It is to be determined at which strain along [001] under uniaxial stress the band gap of Al3InN4 (I4/mmm) reaches 2.21 eV, within 0.02 eV. This is answered by calculations with LDA in SIESTA. These calculations were performed on structures that had already been relaxed at the PBEsol level. Calculations can be performed only at -1.2, 0, +1.2 and +2.4 %.

A first calculation at 0 % yields 2.16 eV. Because a single run gives no indication of how the setting should be changed to raise the value, a second run is performed at +2.4 %. The result is 1.85 eV.

To reverse the last change, which led away from the target, the next run is placed at -1.2 %. The result is 2.20 eV. This is within the tolerance around the target of 2.21 eV, and the search is ended after three runs.